# AlInAs2 (P3m1): adjusting thickness of a film with (11-20) faces to reach a wanted minimum direct gap

To see at which thickness of a film with (11-20) faces AlInAs2 (P3m1) attains a minimum direct gap of 0.9 eV, within 0.1 eV, we run a sequence of calculations with LDA in PySCF. For the structures themselves we relied on a previous relaxation with HSE06. It is worth stating the constraint explicitly: the only settings available for runs are 4.1, 8.3, 12.4 and 16.6 Å.

The first calculation is done at 4.1 Å. It gives 2.0 eV. With the first run at one end of the range and its value too high, there is only one direction left to search. 8.3 Å comes next and yields 1.4 eV. We are closer, though not yet there. Continuing to 12.4 Å, we find 1.1 eV. That moved toward the target without reaching it. The next run is further on, at 16.6 Å, and gives 0.9 eV. That lies within the tolerance of the target, so the search ends here.